# Adjustment of thickness of a film with (110) faces to reach the required electron affinity of RbBr (CsCl type)

Objective: find the thickness of a film with (110) faces at which the electron affinity of RbBr (CsCl type) reaches 1.23 eV, within 0.01 eV. Method: HSE06@PBE calculations in GPAW. The crystal structures were relaxed beforehand with a different method, LDA. Calculations can be carried out for 5.6, 11.2, 16.8 and 22.4 Å only, and at no other setting.

Starting at 11.2 Å, the calculation gives 1.12 eV. With the value too low and no direction yet known, the next setting is 5.6 Å. Result: 1.23 eV. 1.23 eV at 5.6 Å is within tolerance. The search is complete.